Task: find the biaxial strain in the (010) plane at which the density of MgGeN2 (P2_1/c) reached 3.950 g/cm³, within 0.008 g/cm³. Calculations were run with PBE in SIESTA. The runs were limited to -2, -1, 0, +1 and +2 %. No other settings were possible.

The first run, at 0 %, gave 3.988 g/cm³.

The value so far was too high. Since stretching a crystal usually lowers its density, the next run used +2 %, on the side this pointed to, and gave 3.906 g/cm³.

A linear estimate placed the target at about +0.9 %. The run was made at +1 % instead, as the nearest possible setting, and gave 3.947 g/cm³.

That met the target within the tolerance. The search was closed after three runs.

The table below records every run, in the order in which it was carried out.

| strain (%) | density (g/cm³) |
|---|---|
| 0 | 3.988 |
| 2 | 3.906 |
| 1 | 3.947 |